# GaIn3Se4 (single layer): adjusting the biaxial strain in its plane to reach a given mean nearest-neighbour distance

The task is to find the biaxial strain in its plane at which GaIn3Se4 (single layer) has a mean nearest-neighbour distance of 2.557 Å, to within 0.002 Å, using calculations with PET-MAD-S 1.6+D3(BJ) in UPET. The calculations in this exercise can only be run at the following settings: 0, +1, +2 and +4 %.

The first calculation, at 0 %, yields 2.548 Å.
Since the value is too low and stretching a crystal usually moves its atoms apart, there is no need to test settings on the other side. The next run, at +2 %, produces 2.566 Å.
Fitting a straight line through the last two runs, we expect the target at about +1.0 %, so the next run is at +1 %, the nearest possible setting. It gives 2.558 Å.
The result is within the accepted tolerance, so we can stop.